I sought the share of P replaced by As at which the band gap of AlInP2 (P-4m2) reaches 0.424 eV within 0.050 eV, using PBEsol calculations in GPAW. The crystal structures were relaxed beforehand with PBE. Calculations can be carried out only at the following settings: 0, 25, 50, 75 and 100 %.

The initial calculation at 75 % resulted in 0.644 eV.

With the result above the target and no direction yet known, I tried 50 % next, which gave 0.831 eV.

Since the result moved away from the target, I turned to the other side and calculated at 100 %, finding 0.426 eV.

The result agrees with the target within the tolerance, and the search was complete after three runs.